Using the chgnet package with CHGNet 0.3.0, I searched for the pressure at which the maximum zone-centre phonon frequency without LO shift of Sc4AlN5 (I4/mmm) comes to 687 cm⁻¹, within 1 cm⁻¹. Calculations were possible at 0, 2.5, 5, 7.5 and 10 GPa, and at no other settings.

First run at 5 GPa: 675 cm⁻¹. That's too low, and one run doesn't show which way to go, so the next is at 2.5 GPa. It gives 664 cm⁻¹. A linear estimate gives about 7.7 GPa. The closest available setting is 7.5 GPa, with 687 cm⁻¹. This one is inside the tolerance, and the search ends with three runs.